## Identifying, among crystals of space group R-3m, a crystal with a given mean nearest-neighbour distance

Among 14 crystals of space group R-3m, a crystal with a mean nearest-neighbour distance of 2.96 Å, within 0.04 Å, was sought by calculating the mean nearest-neighbour distance of one candidate after another with vdW-DF-cx in SIESTA 5.4.2.

The candidates are listed below together with their known mean atomic masses.

```
candidate    mean atomic mass (u)
K2BrCl                      48.39
AgBiTe2                    143.01
Zr2HfAl2N5                  48.49
Sc2SnTe4                   102.72
Pb4Sb2Te2S5                114.45
GaInP2                      61.62
ZrBr                        85.56
LiAg                        57.41
TiTa2Nb2N5                  66.56
FeNi                        57.27
Sb                         121.76
Li2NbCo3O8                  29.40
ScInN2                      46.95
Li4PCl                      15.70
```

Among crystals of space group R-3m, a higher mean atomic mass has in earlier results mostly gone with a larger mean nearest-neighbour distance, which served as a guide in choosing the next candidate. The first candidate is AgBiTe2, whose mean nearest-neighbour distance comes out as 3.02 Å. The value being too high, the search turns to Pb4Sb2Te2S5, which has a lower mean atomic mass (114.45 u). Its calculated value is 2.97 Å. Its result meets the target of 2.96 Å within the tolerance, which identifies it as the crystal sought.